Which of 13 crystals that contain tin has an effective electron mass of 0.263 mₑ, within 0.008 mₑ? We calculate the effective electron mass for one candidate at a time, with LDA in CP2K 2026.2. The structures used here come from an earlier relaxation with PBE. The band gap of every candidate is known from earlier calculations. Here they are.

| candidate | structure | band gap (eV) |
|---|---|---|
| SiGeSn2O8 | Immm | 0.943 |
| Ge3SnO8 | Pmmm | 0.504 |
| GeSnO4 | P2_1/c | 0.478 |
| ZnCdSn2O6 | R3 | 0.862 |
| ZnSnO3 | R32 | 0.785 |
| SnSiO4 | Immm | 1.670 |
| Si3GeSn2N8 | Pm | 1.935 |
| Cd2GeSnO6 | R3 | 0.855 |
| Si3SnO8 | C2/m | 2.830 |
| Ge2Sn2Te3S | Cm | 0.463 |
| Si2SnCO8 | C2 | 2.757 |
| Mg2SiSnN4 | I-4 | 2.190 |
| Mg2SnS4 | Pnma | 1.816 |

Among crystals that contain tin, a larger band gap mostly goes with a larger effective electron mass. Earlier results show this. It guides our choice.

We start with Ge3SnO8. The result is 0.160 mₑ. Too low. We need a larger band gap, so we take SiGeSn2O8 (0.943 eV). It gives 0.201 mₑ. Linear estimate puts the band gap at about 1.607 eV, so SnSiO4 (1.670 eV) is next. It gives 0.258 mₑ. This crystal meets the target of 0.263 mₑ. The search ends after three runs.